We searched for the biaxial strain in the (001) plane that brought the density of TiNbSi4 (Amm2) to 5.006 g/cm³, within 0.010 g/cm³, using PBE calculations performed with VASP 6.6.1. The grid of settings comprised -4.5, -3, -1.5 and 0 % only.

A first calculation was made at 0 % and gave 4.774 g/cm³. The result was too low. It is known that stretching a crystal usually lowers its density. The search therefore moved to -1.5 %, and this run gave 4.863 g/cm³.

A straight line through the last two runs reached the target at about -3.9 %. The nearest available setting was -4.5 %, which gave 5.011 g/cm³. This lay close enough to the target of 5.006 g/cm³, and the search stopped after three runs.